At which pressure does the product of resistivity and mean free path of Cr (bcc) reach 5.78 ×10⁻¹⁶ Ω m², within 0.02 ×10⁻¹⁶ Ω m²? Calculations with r2SCAN in VASP 6.6.1 answer this question. Runs are restricted to 0, 3, 6 and 9 GPa, and no intermediate settings can be computed.

At 0 GPa, the first run gives 6.10 ×10⁻¹⁶ Ω m². Because the opening run already used the outermost setting and came out too high, the search could move in one direction only. The next run used 6 GPa, with the result 5.86 ×10⁻¹⁶ Ω m². A straight line through the last two runs reaches the target at about 8.0 GPa. The nearest available setting is 9 GPa, which gives 5.79 ×10⁻¹⁶ Ω m². The target of 5.78 ×10⁻¹⁶ Ω m² is met within the tolerance, and no further runs are needed.